Our task concerns Pb2TeSe (P4/mmm). We look for the share of Se replaced by S at which its volume per atom is 32.307 Å³, within 0.060 Å³. The calculations use r2SCAN and run in the unnamed plane-wave code. Keep in mind that only a few settings are available. They are 0, 25, 50, 75 and 100 %.

Our starting point is 100 %. There the calculation gives 31.110 Å³. A result that is too low at the outermost setting leaves only one direction open. The subsequent run therefore used 75 %, for which the value was 31.402 Å³. We are getting closer. To reach the target, we go further, to 25 %. This yields 32.010 Å³. Let us use a straight line through the last two results. It suggests about 1 %. The closest setting we can run is 0 %. The result there is 32.326 Å³. We have hit the target within the tolerance. The search is over.